Identifying a crystal with a prescribed surface energy among films with (0001) faces that contain titanium

To find a crystal among 8 films with (0001) faces that contain titanium whose surface energy equals 2.090 J/m² within 0.050 J/m², we calculated the surface energy candidate by candidate using PBEsol in the unnamed plane-wave code.

Values of the mean nearest-neighbour distance for all candidates are available from earlier calculations and are listed below.

```
candidate     crystal structure    film  mean nearest-neighbour distance (Å)
Ti(0001)                 P6/mmm   9.3 Å                               2.6155
Ti3Ga(0001)            P6_3/mmc   6.9 Å                               2.7365
TiNiO3(0001)                R-3   4.5 Å                               1.8118
Ti2O3(0001)                R-3c   9.3 Å                               1.9250
Ti4Al3(0001)             P6_3/m  11.2 Å                               2.7134
TiFeO3(0001)                R-3   9.2 Å                               1.8912
TiZnO3(0001)                R-3  18.4 Å                               1.8915
MgTiO3(0001)                R-3   9.2 Å                               1.8856
```

Earlier results for films with (0001) faces that contain titanium link a larger mean nearest-neighbour distance to a higher surface energy in most cases, and this tendency served as a guide in choosing among them. For the first candidate, Ti2O3(0001), we obtain a surface energy of 1.842 J/m². This is below the target, so we turned to a crystal with a larger mean nearest-neighbour distance, namely Ti(0001) (2.6155 Å), which gives 2.062 J/m². With agreement within the tolerance, this crystal is the one sought, found after two runs.